Which of these 16 crystals of space group R-3m has a density of states at the Fermi level of 1.31 states/eV per atom, within 0.04 states/eV per atom? We calculate the density of states at the Fermi level one candidate at a time, using PBE in VASP. Earlier calculations give the mean nearest-neighbour distance of each candidate:

\begin{tabular}{lr}
\hline
candidate & mean nearest-neighbour distance (Å) \\
\hline
FeCuSi4 & 2.3148 \\
ZrNbC2 & 2.2769 \\
CoAg & 2.7152 \\
InCd & 3.2513 \\
TiMo & 2.6945 \\
TaNbSi2 & 2.5749 \\
AuSbTe2 & 2.9910 \\
NiAg & 2.7128 \\
InAg3O2 & 2.1383 \\
CoCuSi4 & 2.3291 \\
YNb & 3.2060 \\
CuPdSi4 & 2.4512 \\
HfTaSi2 & 2.6050 \\
CoNiSi4 & 2.3106 \\
ZrSnH4 & 2.0951 \\
MnW & 2.6520 \\
\hline
\end{tabular}

Earlier results on crystals of space group R-3m are used here. In that group, the density of states at the Fermi level is mostly higher where the mean nearest-neighbour distance is larger. First candidate: InAg3O2. Its density of states at the Fermi level is 0.08 states/eV per atom. The value falls short. A crystal with a larger mean nearest-neighbour distance should help. YNb, at 3.2060 Å, gives 1.30 states/eV per atom. This is the crystal in question, and the search is done.